Which of the crystals of space group P3m1 that contain silicon has the wanted shear modulus

Using MACE-MPA-0 in MACE, we calculate the shear modulus of 11 crystals of space group P3m1 that contain silicon one at a time until one reaches 62.91 GPa, within 3.00 GPa. From earlier calculations, the volume per atom of each candidate is already known, and the values are listed below.

| candidate | volume per atom (Å³) |
|---|---|
| Si2PbC3 | 13.05 |
| NiIrRuSi6 | 14.82 |
| Si7C5 | 11.83 |
| Co2NiSi2 | 11.95 |
| Si3Ge | 21.20 |
| Fe2NiMo2Si4 | 13.92 |
| Si3Sn5 | 29.42 |
| Si3PbC4 | 12.41 |
| Pd5Pt3Si4 | 15.38 |
| Co3Ni4Si4 | 11.43 |
| Si3C | 14.58 |

Since earlier results for crystals of space group P3m1 that contain silicon show that a larger volume per atom mostly comes with a lower shear modulus, we choose the next candidate with this in mind.

For the first candidate, Fe2NiMo2Si4, the calculation gives 37.97 GPa. That is too low, so the next candidate should have a smaller volume per atom: Co3Ni4Si4, with 11.43 Å³, which gives 62.22 GPa. This crystal satisfies the target of 62.91 GPa, which ends the search.